Which of 12 crystals of space group I-4m2 has a minimum optical phonon frequency of 71 cm⁻¹, within 3 cm⁻¹? We answer this by calculating candidates one by one with PBE in GPAW. For each candidate the mean nearest-neighbour distance is already known from earlier calculations. These values are collected below.

\begin{tabular}{lr}
\hline
candidate & mean nearest-neighbour distance (Å) \\
\hline
MgHg2Te3 & 2.85 \\
Al3Sb2As & 2.60 \\
AlIn2Sb3 & 2.78 \\
Si3GeC2 & 2.01 \\
Si5Sn & 2.42 \\
GaIn2Sb3 & 2.79 \\
HfSi2SnO8 & 1.73 \\
Zn2CdSe2S & 2.47 \\
AlGa2As3 & 2.49 \\
Ga3SbAs2 & 2.54 \\
LaTaGe2O8 & 1.87 \\
Si2Ge & 2.40 \\
\hline
\end{tabular}

In earlier results for crystals of space group I-4m2, the mean nearest-neighbour distance and the minimum optical phonon frequency mostly move in opposite directions, those with a larger mean nearest-neighbour distance having a lower minimum optical phonon frequency. We follow this trend in choosing.

The first candidate is Al3Sb2As, and its minimum optical phonon frequency comes out as 63 cm⁻¹. The value lies below the target, so the next candidate should have a smaller mean nearest-neighbour distance. We choose Ga3SbAs2 (2.54 Å) and obtain 57 cm⁻¹. Contrary to the rule of thumb, Ga3SbAs2 takes us further from the target. The mean nearest-neighbour distance alone does not decide the outcome. Since the result is too low, we move to Si2Ge, whose mean nearest-neighbour distance of 2.40 Å is smaller. Its result is 96 cm⁻¹. A linear estimate from the last two results suggests a mean nearest-neighbour distance near 2.49 Å. The closest remaining candidate is AlGa2As3, at 2.49 Å, which yields 72 cm⁻¹. That settles the search: this crystal is the one that was looked for.